# Finding a given formation energy among crystals of four elements

This entry searches 12 crystals of four elements for one whose formation energy is -3.482 eV/atom to within 0.070 eV/atom. Candidates are calculated one after another with r2SCAN, using GPAW 26.7.0.

Earlier calculations have already provided the mean nearest-neighbour distance of every candidate, summarised in the table that follows.

| candidate | mean nearest-neighbour distance (Å) |
|---|---|
| InCuSeS (P-4) | 2.395 |
| ZrTiTaAl5 (P4/mmm) | 2.823 |
| YScSi2O7 (C2) | 1.731 |
| Zr2Ge3Pb4C3 (P3m1) | 2.508 |
| Ga3CuAs2Se2 (P-4m2) | 2.432 |
| In3AgAs2Te2 (P-4m2) | 2.699 |
| Hf2Ti2CN3 (Cm) | 2.187 |
| Ti3Co3Si2Pb (P-62m) | 2.386 |
| GaInCdSe4 (P222) | 2.490 |
| Li2Ga2TeSe3 (C2) | 2.477 |
| MgAl2GeC (P3m1) | 2.283 |
| Zn2CdHgS4 (Cm) | 2.383 |

Earlier results for crystals of four elements point to a tendency for the formation energy to be higher when the mean nearest-neighbour distance is larger, and the search makes use of this.

1. The crystal ZrTiTaAl5 comes first, and its formation energy turns out to be -0.403 eV/atom.
2. To bring the result down, a crystal with a smaller mean nearest-neighbour distance is needed, and Hf2Ti2CN3, with a mean nearest-neighbour distance of 2.187 Å, gives -1.710 eV/atom.
3. The value is too high, which points to a smaller mean nearest-neighbour distance. The next choice, YScSi2O7 at 1.731 Å, yields -3.439 eV/atom.

With this the result falls inside the tolerance, which identifies the crystal that was looked for.